I wanted to find, among 9 crystals of space group Fm-3m, one with a density of 1.648 g/cm³ give or take 0.300 g/cm³. Each candidate was calculated in turn with LDA in VASP 6.6.1.

For each candidate I already had the mean atomic mass, shown in this table.

| candidate | mean atomic mass (u) |
|---|---|
| CaPbF6 | 45.16 |
| Sr3Mg | 71.79 |
| AlFe3 | 48.63 |
| Ta3Ru | 160.98 |
| RbTl3 | 174.65 |
| KInW2O6 | 61.76 |
| RbK2YCl6 | 46.53 |
| Rb3Cd | 92.20 |
| LiMg3 | 19.96 |

In earlier results for crystals of space group Fm-3m, the ones with a higher mean atomic mass mostly had a higher density, which is what I used here.

I started with AlFe3, which gives 7.618 g/cm³. This is too high, so a crystal with a lower mean atomic mass is next: LiMg3, with 19.96 u. It gives 1.639 g/cm³. This is the one, and the search ends here.